Which of 11 crystals of two elements has a maximum atomic spin moment of 1.69 μB, within 0.10 μB? We calculate the maximum atomic spin moment one candidate at a time with PBE in CP2K.

From earlier calculations, the density of states near the Fermi level is already known for every candidate:

| candidate | structure | DOS within 0.2 eV of the Fermi level (states/eV per atom) |
|---|---|---|
| Al3Co | P-3m1 | 0.663 |
| NiPt | P-3m1 | 1.913 |
| FeO | rock salt | 0.654 |
| CoPt | CsCl type | 1.518 |
| FeB | Pnma | 0.803 |
| CoPd | C2/m | 1.143 |
| TiTe | rock salt | 1.808 |
| MnGe2 | I4/mcm | 0.509 |
| FeAg | R-3m | 0.878 |
| CrSi | CsCl type | 0.920 |
| MnPd | CsCl type | 0.510 |

For crystals of two elements, earlier calculations suggest that the density of states near the Fermi level and the maximum atomic spin moment tend to move in opposite directions: a higher density of states near the Fermi level mostly means a smaller maximum atomic spin moment. That guides which candidate to try. The first candidate is CoPd, and its maximum atomic spin moment comes out as 2.06 μB. Being too high, this points towards a higher density of states near the Fermi level. The candidate CoPt, with a density of states near the Fermi level of 1.518 states/eV per atom, gives 2.10 μB. The step to CoPt went against expectations and away from the target. The density of states near the Fermi level alone does not decide the outcome, and we continue from here. Being too high, this points towards a higher density of states near the Fermi level. The candidate TiTe, with a density of states near the Fermi level of 1.808 states/eV per atom, gives 1.72 μB. This crystal meets the requirement, which finishes the search after three runs.